Target: a density of 5.458 g/cm³ for ZrHfSi2O8 (I-4m2), within 0.020 g/cm³. I vary the biaxial strain in the (001) plane and calculate with MACE-MPA-0, using MACE 0.3.16. The available settings are -3, -1.5, 0, +1.5 and +3 %, and nothing in between.

I start at -1.5 %. It gives 5.736 g/cm³. Current result: too high. Because stretching a crystal usually lowers its density, the next setting is +1.5 %. It gives 5.502 g/cm³. Closer, not there yet. I continue to +3 % and get 5.385 g/cm³. The results for +1.5 % and +3 % lie on either side of 5.458 g/cm³, and these two settings are neighbours. Both are outside the tolerance, so the search stops here. +1.5 % comes closest, with 5.502 g/cm³. A linear estimate gives +2.1 % for the target.